We search 10 single layers for a crystal with a minimum direct gap of 2.03 eV, accepting deviations up to 0.09 eV. Each candidate is calculated separately with LAK in VASP.

The following table lists the mean nearest-neighbour distance of each candidate, as known from earlier calculations.

| candidate | mean nearest-neighbour distance (Å) |
|---|---|
| SrBiO2F | 2.28 |
| HfSe2 | 2.69 |
| GaS | 2.36 |
| AlS | 2.31 |
| AlInO3 | 1.98 |
| GeSb2Te4 | 3.02 |
| Bi2TeSeS | 2.94 |
| MgCl2 | 2.50 |
| W3MoSe8 | 2.55 |
| Bi2Te3 | 3.16 |

Earlier results for single layers show that those with a larger mean nearest-neighbour distance mostly have a smaller minimum direct gap, and this guides the choice of the next candidate.

As the first candidate we take MgCl2. Its minimum direct gap comes out at 7.29 eV. Because the last result is too high, we move to Bi2Te3, whose mean nearest-neighbour distance of 3.16 Å is larger. The calculation yields 1.50 eV. By a straight line through the last two results, the target lies near a mean nearest-neighbour distance of 3.10 Å. GeSb2Te4 comes closest among the rest (3.02 Å) and gives 0.63 eV. Against the expectation, the value for GeSb2Te4 lies further from the target, which shows that the mean nearest-neighbour distance does not determine the outcome by itself. We proceed with the search. Because the last result is too low, we move to HfSe2, whose mean nearest-neighbour distance of 2.69 Å is smaller. The calculation yields 2.05 eV. The search thus ends with HfSe2, whose value of 2.05 eV meets the target within the tolerance. It took four runs.